The density of crystals that contain bromine: a search for a set value

The task is to find a crystal with a density of 5.871 g/cm³, within 0.400 g/cm³. There are 15 crystals that contain bromine to choose from. We calculate them one by one with PBE in VASP.

The table gives the known mean atomic mass of each candidate.

```
candidate                mean atomic mass (u)
Dy3Br (Cmmm)                              142
KBr (Pmma)                                 60
HoHgBr4 (F-43m)                           114
BeBr3 (Cu3Au type)                         62
CsMg2Br2 (P6/mmm)                          68
Rb4Br3 (Pm-3m)                             83
TiH3Br (Pm-3m)                             26
Hf2Pd2Se2Br2O3 (P6/mmm)                    85
Ta4Br (Im-3m)                             161
TiBr (CsCl type)                           64
RbBr (P3_221)                              83
Be2H3Br (R-3m)                             17
Cs2Br3 (R-3c)                             101
Ta2Br (I4_1/amd)                          147
B3C2Br (P4mm)                              23
```

Among crystals that contain bromine, a higher mean atomic mass mostly goes with a higher density. Earlier results show this. It guides our choice.

1. We start with Dy3Br. The result is 7.939 g/cm³.
2. The result is too high. A crystal with a lower mean atomic mass should help. We choose HoHgBr4, at 114 u, and get 6.140 g/cm³.

This is the crystal we want. It took two runs to find it.